**Finding the biaxial strain in the (001) plane that sets the mean nearest-neighbour distance of Zr4HfO10 (I4/m)**

At what biaxial strain in the (001) plane does the mean nearest-neighbour distance of Zr4HfO10 (I4/m) reach 2.1882 Å, to within 0.0020 Å? We answer this with calculations using PBEsol in VASP. It should be borne in mind that the computations are limited to -1.5, -0.75, 0, +0.75 and +1.5 %.

We begin at 0 % and obtain 2.1833 Å.

Our value is too low at this stage. Since stretching a crystal usually moves its atoms apart, the next setting to try is +0.75 %, and it gives 2.1919 Å.

No available setting meets the tolerance. The target, 2.1882 Å, falls between the results at the neighbouring settings 0 % and +0.75 %, and the nearer of them is +0.75 %, giving 2.1919 Å. Interpolating linearly between the two, we would reach the target at roughly +0.43 %.